**Finding a target formation energy among crystals of space group R-3c**

The task is to find, among 10 crystals of space group R-3c, one whose formation energy is -0.415 eV/atom within 0.100 eV/atom. The formation energy comes from PBEsol calculations in VASP, run for one candidate at a time.

Earlier calculations give the mean nearest-neighbour distance for every candidate, listed below.

| candidate | mean nearest-neighbour distance (Å) |
|---|---|
| Zr3N2 | 2.249 |
| In2S3 | 2.558 |
| AlBiSe3 | 2.594 |
| LaAlO3 | 2.016 |
| LaGaO3 | 2.060 |
| TiBiO3 | 2.087 |
| Lu2O3 | 2.160 |
| LuBS3 | 1.984 |
| LaInO3 | 2.184 |
| Au2I3 | 2.892 |

The choice follows a trend seen in earlier results for crystals of space group R-3c: those with a larger mean nearest-neighbour distance mostly have a higher formation energy as well. I started with LaGaO3 and got a formation energy of -2.811 eV/atom. To bring the value up, the next candidate has a larger mean nearest-neighbour distance: In2S3 (2.558 Å). The result is -0.574 eV/atom. A linear estimate from the last two points places the target near a mean nearest-neighbour distance of 2.593 Å. The nearest candidate left is AlBiSe3 (2.594 Å), which gives -0.413 eV/atom. With this result inside the tolerance, the search is complete after three runs.